Pressure needed for a given mean nearest-neighbour distance in NaHO (Cmcm)

Goal: find the pressure at which the mean nearest-neighbour distance of NaHO (Cmcm) reaches 1.4201 Å, within 0.0005 Å. Calculations with SevenNet-0 in SevenNet. Runs are possible only at 0, 1.5, 3 and 6 GPa.

The starting run, at 0 GPa, yields 1.4235 Å. Current result: too high. Because pressure usually brings the atoms closer together, 1.5 GPa is the setting to try next. The run gives 1.4201 Å. The target is met within tolerance after two runs. No further runs.